At which pressure does the volume per atom of TaVO5 (Pm) reach 10.60 Å³, within 0.10 Å³? We answer this with PET-OMAD-S calculations in UPET. The search is limited to 0, 5, 10, 15 and 20 GPa. Runs at other settings are not possible.

First run: 5 GPa, giving 11.75 Å³. The value so far is too high. Since pressure lowers the volume per atom, the next setting is 10 GPa. It gives 11.05 Å³. A straight line through the last two points gives about 13.2 GPa. The nearest available setting is 15 GPa. It yields 10.63 Å³. This is within the tolerance, so the search ends.